Which of 13 crystals of the Cu3Au type has a minimum optical phonon frequency of 29.9 cm⁻¹, within 5.0 cm⁻¹? The minimum optical phonon frequency is calculated for one candidate at a time with MACE-MPA-0 in MACE. The table below gives the known mean atomic mass for every candidate.

```
candidate  mean atomic mass (u)
Ag3Pd                    107.51
Cs3Sr                    121.59
TiZn3                     61.00
CdPt3                    174.41
Ni3Cu                     59.91
TaAg3                    126.14
InIr3                    172.87
LaGa3                     87.02
CrIr3                    157.16
AgPb3                    182.37
Co3Pt                     92.97
NbZn3                     72.26
ScPd3                     91.05
```

The selection is guided by a trend seen in earlier results for crystals of the Cu3Au type: those with a higher mean atomic mass tend to have a lower minimum optical phonon frequency. The first candidate is TaAg3, with a minimum optical phonon frequency of 62.6 cm⁻¹. Since the value exceeds the target, the next candidate has a higher mean atomic mass. This is CrIr3 (157.16 u), which yields 115.7 cm⁻¹. The value for CrIr3 runs counter to the rule of thumb, moving away from the target. Mean atomic mass is therefore not the sole guide, and further candidates are considered. Since the value exceeds the target, the next candidate has a higher mean atomic mass. This is AgPb3 (182.37 u), which yields 31.9 cm⁻¹. This candidate satisfies the target within the tolerance, which completes the search after three runs.